Which of 13 crystals of space group Cm that contain phosphorus has a volume per atom of 27.84 Å³, within 0.60 Å³? The volume per atom is calculated with PBE in VASP, one candidate at a time. Already available for all candidates is the mean atomic mass:

| candidate | mean atomic mass (u) |
|---|---|
| In5Sb2As2P | 99.84 |
| AlGa4Sb4P | 82.39 |
| In3SbAsP | 95.35 |
| GaIn4As2P3 | 77.18 |
| Al2GaIn2P5 | 50.82 |
| Al4Ga2InAs6P | 60.19 |
| Ga5AsP2N2 | 51.35 |
| Ga4InAs4P | 72.44 |
| AlGaIn3As2P3 | 68.39 |
| B5AsP2N2 | 21.89 |
| Al5AsP2N2 | 29.98 |
| Al4Ga4As3P5 | 47.90 |
| Ga2In6SbAsP6 | 75.68 |

Earlier results for crystals of space group Cm that contain phosphorus show that those with a higher mean atomic mass mostly have a larger volume per atom. This guides the choice here.

1. Ga2In6SbAsP6 is run first and yields 26.45 Å³.
2. To bring the value up, AlGa4Sb4P follows, whose mean atomic mass of 82.39 u is higher. Result: 28.03 Å³.

This is the crystal that was sought, and the search ends.